Screening single layers by electron affinity

Which of 10 single layers has an electron affinity of 5.94 eV, within 0.08 eV? Candidates are calculated one at a time, using PBEsol in GPAW 26.7.0. Earlier calculations supply the band gap for each candidate. The table below gives them.

```
candidate   band gap (eV)
Bi6Te6SeS2           0.85
Zr3HfS12             0.96
GeSnS4               0.94
Sn4S3O               1.46
Ga2InSe2S            1.92
Al3P2N               1.85
ScSb2Se4Br           0.93
CdSbO3               0.26
ZrHfSnS6             1.01
Hf2SnSe3S3           0.43
```

For single layers, band gap and electron affinity tend to move in opposite directions. Earlier results show a larger band gap mostly paired with a smaller electron affinity. This steers the choice. The search starts with Al3P2N. The result is 2.97 eV. The result falls short of the target. So the search moves to a smaller band gap, picking CdSbO3 (0.26 eV). The result is 5.90 eV. The result matches 5.94 eV. This crystal is the answer.